### Mean nearest-neighbour distance of VCoSi (half-Heusler) as a function of biaxial strain in the (001) plane

At which biaxial strain in the (001) plane does the mean nearest-neighbour distance of VCoSi (half-Heusler) reach 2.330 Å, within 0.002 Å? This is determined by calculations with r2SCAN in the unnamed plane-wave code. No settings other than 0, +1, +2 and +3 % were considered in the calculations.

The search is started at +3 %, where 2.361 Å is obtained. The next run used +1 %, which gave 2.340 Å. This setting was chosen on the side indicated by physics, since stretching a crystal usually moves its atoms apart and the preceding value was too high. The last two runs, joined by a straight line, place the target at about 0.0 %. At 0 %, the nearest setting available, 2.330 Å is obtained. The deviation from the target is within the tolerance. The search was therefore closed.